This entry determines, by PBEsol calculations in VASP, the pressure at which TaVMoO8 (Cm) attains a change in volume per atom of -4.17 % within 0.20 %. Only the settings 2.5, 5, 7.5 and 10 GPa are open to calculation.

The run at 10 GPa comes first and gives -5.31 %. I began at an extreme setting, and the value came out too low. That leaves the settings on a single side, and of these I take 7.5 GPa next. The result is -4.16 %. This is within the tolerance, so I stop here. Interpolation between the runs puts exactly -4.17 % at about 7.52 GPa.